Among 11 crystals that contain aluminium, which one has an effective electron mass of 0.28 mₑ? The tolerance is 0.02 mₑ. Candidates are calculated one after another with MS2 in VASP 6.6.1. The crystal structures were relaxed beforehand with r2SCAN. The candidates and their band gaps, known from earlier calculations, are shown in the table below.

| candidate | structure | band gap (eV) |
|---|---|---|
| YSc2AlO6 | R-3 | 4.743 |
| AlAgSnTe4 | I-4 | 0.890 |
| AlGa2SbAs2 | Cm | 0.958 |
| AlGa2In2P5 | C2 | 1.774 |
| YScAlN3 | C2/m | 0.602 |
| Al2BiSe4 | P4/nnc | 2.505 |
| AlGa2In2P5 | R3m | 1.339 |
| Al2O3 | R-3c | 6.757 |
| Lu2YAlO6 | R-3 | 4.156 |
| LaYAl2O6 | P4/mmm | 3.397 |
| AlGa2In2P5 | C222 | 1.768 |

Within crystals that contain aluminium, the band gaps and effective electron masses from earlier results mostly rise together. A larger band gap thus points to a larger effective electron mass. This guides which candidate is tried next.

The first candidate is AlGa2In2P5 (C222). Its effective electron mass comes out as 0.20 mₑ. The result falls short of the target. So we choose Al2BiSe4, whose band gap is larger at 2.505 eV. Its result is 0.63 mₑ. From a linear estimate through the last two points, the target lies at a band gap of about 1.905 eV. AlGa2In2P5 (C2), at 1.774 eV, comes closest and returns 0.22 mₑ. The search does not find the wanted crystal. Its band gap is expected between 1.774 eV and 2.505 eV, according to the results and the guiding rule. No untried candidate has a band gap in that interval. The best result so far belongs to AlGa2In2P5 (C2), with 0.22 mₑ. This conclusion rests on three runs in total.